The question is which biaxial strain in its plane brings the minimum direct gap of InTe (single layer) to 1.88 eV, within 0.02 eV. Calculations with GLLB-SC in GPAW answer it. All crystal structures come from an earlier relaxation with PBE. Runs are possible only at 0, +0.5, +1 and +2 %.

First setting: 0 %. Result: 2.35 eV. The first setting lay at the edge of the range. The resulting value was too high. The search could only continue in one direction. It continued with +0.5 %. The value there is 2.23 eV. The linear estimate from the last two runs is about +1.96 %. The closest setting on offer is +2 %. The result is 1.88 eV. The result lies within the tolerance. No further runs are needed.